Matching a target maximum zone-centre phonon frequency without LO shift within crystals of four elements

This section identifies a crystal among 10 crystals of four elements whose maximum zone-centre phonon frequency without LO shift equals 722 cm⁻¹ within 20 cm⁻¹. Each candidate is calculated in turn with PBE in the unnamed plane-wave code.

The following table collects the mean nearest-neighbour distance of each candidate as obtained in earlier calculations.

| candidate | structure | mean nearest-neighbour distance (Å) |
|---|---|---|
| YGaIn2O6 | R3 | 2.084 |
| Al2B2Sb3As | R3m | 2.394 |
| GaInBiP | R3m | 2.538 |
| BaSrZr2O6 | Amm2 | 2.228 |
| Ba2SrTi3O9 | Pmm2 | 2.075 |
| BaSrPb2O6 | Cmmm | 2.297 |
| Al5NiPt2Ru2 | P4mm | 2.573 |
| Ga6Sb3As2P | P31m | 2.503 |
| AlGaAg2S4 | I-4 | 2.357 |
| GaInSbP | P222_1 | 2.558 |

The choice of candidates follows a trend seen in earlier results for crystals of four elements. In these, a larger mean nearest-neighbour distance usually comes with a lower maximum zone-centre phonon frequency without LO shift. The search begins with GaInSbP, which yields 283 cm⁻¹. The value falls short of the target. We therefore choose Ba2SrTi3O9, whose mean nearest-neighbour distance is smaller at 2.075 Å, and obtain 711 cm⁻¹. This makes it the crystal sought, and the search stops here.